The aim is to find the share of Ta replaced by Zr at which TaC (rock salt) attains a density of 9.555 g/cm³, to within 0.400 g/cm³. Calculations with PBE in VASP provide the answer. Runs are available at 0, 25, 50, 75 and 100 % and at no other settings.

A first run at 75 % returns 8.336 g/cm³. This is too low, and a single run does not show which way to go, so a second run follows at 50 %. It gives 10.216 g/cm³. Neither 50 % nor 75 % brings the result within the tolerance, although the target of 9.555 g/cm³ lies between their values. The search therefore reports 50 % as the closest, with 10.216 g/cm³, and estimates from a straight line between the two that the target lies at about 59 %.